Which strain along [100] under uniaxial stress brings Al2Ga2BiAs3 (Pm) to the wanted transverse strain?

This report tracks a search: we vary the strain along [100] under uniaxial stress for Al2Ga2BiAs3 (Pm) until its transverse strain reaches -0.233 % within 0.020 %, calculating with PBE in VASP. We restrict the search to -1, -0.5, +0.5 and +1 %, since the setup allows runs at these settings only.

We begin with a run at -0.5 %, which gives 0.122 %. The result so far is too high. Since a crystal that is stretched in one direction usually shrinks across it, the search moves to +0.5 %, which gives -0.112 %.

The last two runs define a straight line that meets the target at roughly +1.02 %. We take +1 %, the nearest available setting, and obtain -0.226 %. This is within the tolerance, so the search ends.